## ScInO3 (R-3): the biaxial strain in the (0001) plane required for a prescribed mean nearest-neighbour distance

To determine at which biaxial strain in the (0001) plane the mean nearest-neighbour distance of ScInO3 (R-3) comes to 2.057 Å (within 0.001 Å), we performed a series of PBEsol calculations with VASP. Runs can be carried out only at -1, -0.5, 0, +0.5 and +1 %, with no intermediate settings.

Starting at +0.5 %, we obtain 2.075 Å. So far the value is too high. It is known that stretching a crystal usually moves its atoms apart, and the search therefore continues with 0 %, for which we obtain 2.069 Å. From a straight line through the last two points, the target should lie at roughly -1.00 %. The run at -1 %, the nearest setting available, yields 2.057 Å. With this result inside the tolerance, the search stops, having taken three runs in total.